At what biaxial strain in the (100) plane does the density of Ti3VO8 (C222) reach 4.085 g/cm³, within 0.004 g/cm³? Calculations with PBEsol in VASP 6.6.1 answer this. Calculations can be run at -2.25, -1.5, -0.75 and 0 % and at no other settings.

The search starts at 0 %. The result there is 3.999 g/cm³. The value so far is too low. It is known that stretching a crystal usually lowers its density. The next setting is therefore −1.5 %. It gives 4.055 g/cm³. By a straight line through the last two results, the target lies at about −2.30 %. −2.25 % is the nearest setting that can be used. It gives 4.084 g/cm³. This is within the tolerance of the target. The search ends.